Finding the strain along [001] under uniaxial stress that gives CaTe (rock salt) a target band gap

This search looks for the strain along [001] under uniaxial stress that brings the band gap of CaTe (rock salt) to 1.371 eV within 0.005 eV, using VASP with PBEsol. You can choose from -2, -1, 0, +1 and +2 %. Other settings cannot be run.

We start at −2 % and get 1.298 eV. With the first run at the end of the range already too low, every remaining candidate lies on one side. The workflow picks 0 % and obtains 1.351 eV. From the last two runs, a linear estimate lands at about +0.8 %. The closest setting we have is +1 %. There the value is 1.372 eV. This meets the target within the tolerance. The search took three runs in total.

For reference, here are all of the runs from this section in the order they were made.

| strain (%) | band gap (eV) |
|---|---|
| −2 | 1.298 |
| 0 | 1.351 |
| 1 | 1.372 |